In this protocol the pressure is varied until the heat capacity at 300 K of ZnO (rock salt), calculated with PBEsol in VASP, matches 21.72 J/(K·mol of atoms) within 0.05 J/(K·mol of atoms). The setup permits computations at 0, 3, 6 and 12 GPa, and no further settings are included in the series.

The search opens with a run at 0 GPa, which gives 22.12 J/(K·mol of atoms). The extreme setting used in the first run produced a value that was too high, which leaves only one side of the range open. The run with 3 GPa follows and gives 21.85 J/(K·mol of atoms).

The last step went in the right direction but not far enough, so we continue further to 12 GPa, which gives 21.17 J/(K·mol of atoms). From a straight line through the last two points, the target should lie at about 4.7 GPa. The closest setting that can be used is 6 GPa, which yields 21.60 J/(K·mol of atoms). No available setting meets the tolerance. The target of 21.72 J/(K·mol of atoms) lies between the results for the neighbouring settings 3 GPa and 6 GPa, but neither comes close enough. The closer of the two is 6 GPa, with 21.60 J/(K·mol of atoms), and a straight line between the two results reaches the target at about 4.6 GPa.